Which of 11 crystals of space group P6/mmm has an elastic constant C11 of 165.4 GPa, within 20.0 GPa? The elastic constant C11 is calculated for one candidate at a time with r2SCAN in the unnamed code.

The table below lists the mean nearest-neighbour distance of every candidate, taken from earlier calculations.

| candidate | mean nearest-neighbour distance (Å) |
|---|---|
| LiCu2 | 2.42 |
| NaAu2 | 2.80 |
| Hf | 2.94 |
| ScNbB4 | 2.02 |
| LiMgC12 | 1.57 |
| MgB2 | 2.01 |
| MoO3 | 1.90 |
| ThAg2 | 2.97 |
| NaHg2 | 3.04 |
| ZrBe5 | 2.25 |
| ThLaAg4 | 2.97 |

In earlier results for crystals of space group P6/mmm, mean nearest-neighbour distance and elastic constant C11 have mostly moved in opposite directions, a larger mean nearest-neighbour distance going with a lower elastic constant C11. This helps decide which candidate to try. The calculation for MoO3, the first candidate, gives 369.3 GPa. Since the value is too high, the search turns to a larger mean nearest-neighbour distance, choosing ZrBe5 (2.25 Å). It gives 256.8 GPa. By a linear estimate from the last two results, the target lies near a mean nearest-neighbour distance of 2.53 Å. The closest remaining candidate is LiCu2 (2.42 Å), which gives 155.4 GPa. This is the crystal the search was looking for, found after three runs.